Here 9 crystals that contain cadmium are searched for a mean nearest-neighbour distance of 2.7514 Å, within 0.0090 Å. rev-vdW-DF2 runs in CP2K 2026.2 take them one after another. The mean atomic mass is already known for every candidate:

```json
[
  {"candidate": "LiCdAs (half-Heusler)", "mean atomic mass (u)": 64.8},
  {"candidate": "HgCdTe2 (F-43m)", "mean atomic mass (u)": 142.1},
  {"candidate": "Cd2TeS (P4/mmm)", "mean atomic mass (u)": 96.1},
  {"candidate": "Cd6Te3Se2S (P3m1)", "mean atomic mass (u)": 103.9},
  {"candidate": "YCd3 (Fm-3m)", "mean atomic mass (u)": 106.5},
  {"candidate": "HgCdTe2 (P-4m2)", "mean atomic mass (u)": 142.1},
  {"candidate": "Cd2SeS (P4/nmm)", "mean atomic mass (u)": 84.0},
  {"candidate": "CdSnO2 (P4mm)", "mean atomic mass (u)": 65.8},
  {"candidate": "Rb2HfCdSe4 (P-6m2)", "mean atomic mass (u)": 97.2}
]
```

For crystals that contain cadmium, a higher mean atomic mass has mostly come with a larger mean nearest-neighbour distance in earlier results, and the choice uses this. First up: HgCdTe2 (F-43m). Result: 2.8697 Å. Above target, so YCd3 is chosen for its lower mean atomic mass of 106.5 u. It yields 3.0974 Å. The rule of thumb fails for YCd3, whose result drifted from the target. More than mean atomic mass is at work. To bring the value down, the next candidate has a lower mean atomic mass: LiCdAs (64.8 u). It returns 2.7495 Å. This is the crystal that was looked for.